**Finding a target maximum zone-centre phonon frequency without LO shift among crystals of space group P-3m1**

Which of 8 crystals of space group P-3m1 has a maximum zone-centre phonon frequency without LO shift of 127.54 cm⁻¹, within 10.00 cm⁻¹? The maximum zone-centre phonon frequency without LO shift is calculated for one candidate at a time with PET-OMat-S in UPET. The mean nearest-neighbour distances of the candidates come from earlier calculations. They are as follows.

| candidate | mean nearest-neighbour distance (Å) |
|---|---|
| HfTi2C2N | 2.1906 |
| TlIr2Sn2 | 2.7361 |
| Zn4HgSnS6 | 2.5665 |
| ZnPb2TeSe2 | 2.9712 |
| MgHfAg2Se4 | 2.5301 |
| Al3Pd2 | 2.5456 |
| Ni7IrSi4 | 2.3438 |
| HgPb2Te3 | 3.1924 |

Earlier results for crystals of space group P-3m1 show that a larger mean nearest-neighbour distance mostly goes with a lower maximum zone-centre phonon frequency without LO shift. This guides the choice of candidates.

The search starts with TlIr2Sn2. The result is 160.77 cm⁻¹. Above the target. The search turns to ZnPb2TeSe2, whose mean nearest-neighbour distance is 2.9712 Å, a larger value. Its result is 141.65 cm⁻¹. A straight line through the last two results puts the target at a mean nearest-neighbour distance of about 3.1447 Å. Of the candidates left, HgPb2Te3 comes nearest, with 3.1924 Å. It gives 104.64 cm⁻¹. Search closed without a match after three runs. The results so far and the search rule put the wanted mean nearest-neighbour distance between 2.9712 Å and 3.1924 Å. No untried candidate has a mean nearest-neighbour distance in that interval. The closest result was that of ZnPb2TeSe2, at 141.65 cm⁻¹.